## Which of the crystals that contain indium has the wanted formation energy

Search among 10 crystals that contain indium for a formation energy of -0.4767 eV/atom, tolerance 0.0200 eV/atom. Each candidate run separately with PBE in VASP.

Each candidate already has a calculated mean nearest-neighbour distance. The values are below.

```
candidate	mean nearest-neighbour distance (Å)
Al2In3Bi2As3 (R3m)	2.66
In2Sn5 (C2/m)	3.24
In2O (Pn-3m)	2.23
In3Sb (Pmm2)	3.27
ScGa6InN8 (P-42m)	2.00
Ga5InSb3As2P (Cm)	2.55
AlIn3BP5 (Cm)	2.29
InPtRuSb (Cm)	2.71
Al2GaIn3O9 (P-3m1)	1.98
GaIn2P3 (Cmc2_1)	2.45
```

Earlier results on crystals that contain indium: mean nearest-neighbour distance and formation energy mostly rise together. A larger mean nearest-neighbour distance usually means a higher formation energy. This guides which candidate to try.

Began with Ga5InSb3As2P, which gives -0.2176 eV/atom.

Too high. Next comes AlIn3BP5, whose mean nearest-neighbour distance is smaller at 2.29 Å. Its result is -0.1816 eV/atom.

Result for AlIn3BP5 went the wrong way. Mean nearest-neighbour distance alone does not decide it. Continuing. Over target, so smaller mean nearest-neighbour distance next. Candidate ScGa6InN8, mean nearest-neighbour distance 2.00 Å. Result: -0.4845 eV/atom.

This crystal is the one we wanted. Search done after three runs.